In search of the right strain along [100] under uniaxial stress: the volume per atom of AlIn5P2N4 (Cm)

Calculations with PBE, performed in VASP, are used to locate the strain along [100] under uniaxial stress at which AlIn5P2N4 (Cm) has a volume per atom of 18.20 Å³, within 0.01 Å³. Calculations are available only at the following settings: 0, +1.2, +2.4 and +3.6 %.

The first run, at +1.2 %, gives 18.02 Å³. It is well established that stretching a crystal usually gives it more volume. As the current result was too low, the setting +2.4 % was the sensible next choice, and it returned 18.11 Å³. Drawing a straight line through the last two points places the target near +3.6 %. The run is made at +3.6 %, the nearest possible setting, and returns 18.20 Å³. With this result inside the tolerance, the search is complete after three runs.